The lattice parameter a of Ni8Si3Ge (Imm2) should come to 3.915 Å, within 0.002 Å. The question is which pressure achieves this, and MACE-MPA-0 calculations in MACE 0.3.16 settle it. Runs were possible at a fixed set of values, namely 0, 2, 4, 6 and 8 GPa.

We start at 8 GPa. The result is 3.893 Å.

The result is too low. Basic physics says that pressure usually shortens the lattice parameters. This makes 4 GPa the sensible next setting. It returns 3.914 Å.

The value falls within the tolerance. With two runs, the search is complete.